For LaNb2AgO7 (I-4m2), which pressure gives a volume per atom of 13.504 Å³, within 0.060 Å³? I find out by running PET-MAD-S 1.6 calculations in UPET 0.3.1. I can only run the calculations at 0, 2.5, 5, 7.5 and 10 GPa, so the answer must be picked from these settings.

I begin with 7.5 GPa, which yields 13.741 Å³. With the value too high, I look at what we know: pressure lowers the volume per atom. This points me to 10 GPa, and that run gives 13.512 Å³. That is close enough to 13.504 Å³, and the search ends.